The aim is a transverse strain of 0.556 % for MgZn3O4 (Pmm2), within 0.060 %, by changing the strain along [100] under uniaxial stress. Each setting was calculated with r2SCAN, using VASP 6.6.1. Since the calculations can only be done at -1.6, -0.8, +0.8 and +1.6 %, the question really comes down to which of these settings gets closest.

A first run at -0.8 % gives 0.282 %. The current result is too low, and a crystal that is stretched in one direction usually shrinks across it. Putting those two together, the next setting to try was -1.6 %. It gave 0.561 %.

Since this is within the tolerance, the search is finished, with two runs in total. By interpolation between the runs, the setting for exactly 0.556 % is about -1.586 %.